Using SevenNet with SevenNet-0, we determined which biaxial strain in the (0001) plane brings the in-plane stress of Si4Sn (R3m) to 3.1 GPa, allowing a deviation of 0.3 GPa. Runs are available at -2.4, -1.2, +1.2 and +2.4 % and at no other settings.

The first run, at -2.4 %, gives -3.2 GPa.
Because more stretching needs more tensile stress, a result that is too low points towards -1.2 %. The calculation at that setting gives -1.5 GPa.
The last two values, joined by a straight line, point to about +2.0 %. Since +2.4 % is the closest available setting, it was used next and gives 2.9 GPa.
As this falls within the tolerance, the search stops, having taken three runs in total.